Question: which of 9 crystals of space group C2/m has a formation energy of −2.32 eV/atom, within 0.04 eV/atom? We calculate the formation energy with r2SCAN in VASP 6.6.1, one candidate at a time. Earlier calculations give the mean nearest-neighbour distance for each candidate, as follows.

\begin{tabular}{lr}
\hline
candidate & mean nearest-neighbour distance (Å) \\
\hline
Ti6C5 & 2.09 \\
Al4CuRh & 2.61 \\
Mg2Zn2SiSnO8 & 1.90 \\
TaNb4C5 & 2.22 \\
Ni2Cu3 & 2.48 \\
Ti2Nb3N5 & 2.14 \\
TiPt2SnS8 & 2.42 \\
Pt4SiGe & 2.46 \\
Sc2AlIn2N5 & 2.18 \\
\hline
\end{tabular}

Earlier results on crystals of space group C2/m link the two properties. Where the mean nearest-neighbour distance is larger, the formation energy is mostly higher as well, and this guides which candidate to try.

1. Starting with Sc2AlIn2N5, we get a formation energy of −1.06 eV/atom.
2. The result is above the target, so we move to a smaller mean nearest-neighbour distance. Ti6C5 has 2.09 Å and gives −1.04 eV/atom.
3. Ti6C5 moves us away from the target instead of toward it. The mean nearest-neighbour distance alone does not settle it. We go on searching. Since that is too high, we pick a crystal with a smaller mean nearest-neighbour distance, namely Mg2Zn2SiSnO8 at 1.90 Å. It gives −2.30 eV/atom.

This crystal meets the condition, and the search ends here.